To locate the share of Si replaced by Ge that brings the density of W2MoSi6 (C222) to 10.63 g/cm³ (tolerance 0.10 g/cm³), we carried out a series of PBE calculations with CP2K. Calculations are available only at the following settings: 0, 33.3, 50, 83.3 and 100 %.

We began at 50 %, which yields 9.71 g/cm³. This lies below the target. A second run at 33.3 %, needed to determine the direction of change, yields 9.37 g/cm³. The straight line through the last two points meets the target at roughly 95 %. We therefore ran 100 %, the nearest available setting, and obtained 10.62 g/cm³. This lies within the tolerance of the target value, and the search therefore stops here.